# Setting the uniaxial stress of Al2Cu4Pt (R3m) by adjustment of strain along [0001] under uniaxial stress

For Al2Cu4Pt (R3m), the strain along [0001] under uniaxial stress is varied until the calculated uniaxial stress equals 2.7 GPa within 0.3 GPa. All runs use PET-OMAD-S in UPET. Only the following settings can be evaluated: -1.6, -0.8, +0.8 and +1.6 %.

The first run, at +0.8 %, gives 1.4 GPa. With the result too low, the next setting is chosen on the side indicated by physics: more stretching needs more tensile stress. The run at +1.6 % returns 2.7 GPa. This satisfies the tolerance, and the search is concluded.